### Target mean nearest-neighbour distance among crystals that contain magnesium

The 13 crystals that contain magnesium are searched for a mean nearest-neighbour distance of 2.06 Å, within 0.03 Å, by calculating one candidate at a time with PBE in SIESTA. Known mean atomic mass of the candidates:

| candidate | structure | mean atomic mass (u) |
|---|---|---|
| MgHfO3 | R3c | 50.16 |
| MgPt2 | cubic Laves | 138.16 |
| SrMgSO | R3m | 40.00 |
| Mg3Zn2O5 | I4/mmm | 28.37 |
| MgAl2S4 | spinel | 29.50 |
| MgCuPCl | P4/mmm | 38.57 |
| MgTe | P6_422 | 75.95 |
| MgZn2O3 | Cmc2_1 | 33.84 |
| Mg6Te5Se | P-3m1 | 71.90 |
| Mg2TiSnO6 | P4/mmm | 31.12 |
| Mg3Ga2Pt3 | Pmm2 | 99.70 |
| Mg3ZnSi2Ge2N8 | P1 | 28.24 |
| MgSnSe2 | R-3m | 75.24 |

In earlier results for crystals that contain magnesium, the mean nearest-neighbour distance is mostly larger where the mean atomic mass is higher. Candidates are chosen accordingly. First candidate: MgSnSe2, giving 2.87 Å. Since the value is too high, the search moves to a lower mean atomic mass: Mg3ZnSi2Ge2N8 (28.24 u), giving 1.87 Å. The last two results, joined by a straight line, reach the target at a mean atomic mass of about 37.17 u. Of the remaining crystals, MgCuPCl with 38.57 u is closest. It gives 2.48 Å. A straight line through the last two results puts the target at a mean atomic mass of about 31.46 u. Of those left, Mg2TiSnO6 comes nearest (31.12 u) and gives 2.08 Å. The result is within the tolerance, and this crystal is the one sought.